The target is a longitudinal speed of sound of 5.74 km/s for Ca3SbN (Pm-3m), with a tolerance of 0.01 km/s. The setting varied is strain along [001] under uniaxial stress. Each run is a PBEsol calculation in Quantum ESPRESSO. Only 0, +1.2, +2.4 and +3.6 % can be used as settings.

At +2.4 %, the first result is 5.79 km/s.

The value lies above the target. A second point is needed. At +3.6 %, the result is 5.74 km/s.

The result meets the target within the tolerance. No further runs are needed.